For LaTeCl (P4/nmm), the strain along [110] under uniaxial stress giving a volume per atom of 27.020 Å³ (within 0.030 Å³) is determined by a series of PBEsol runs in VASP. No settings other than -3.6, -2.4, -1.2 and 0 % were considered in the runs.

The first calculation, at 0 %, results in 27.398 Å³. The result is too high, and stretching a crystal usually gives it more volume. The next setting is therefore −1.2 %, for which 27.215 Å³ is obtained.

A linear estimate from the last two runs places the target at about −2.5 %, so the nearest available setting, −2.4 %, is used. It gives 27.035 Å³. The target of 27.020 Å³ is met within the tolerance, and the search is stopped.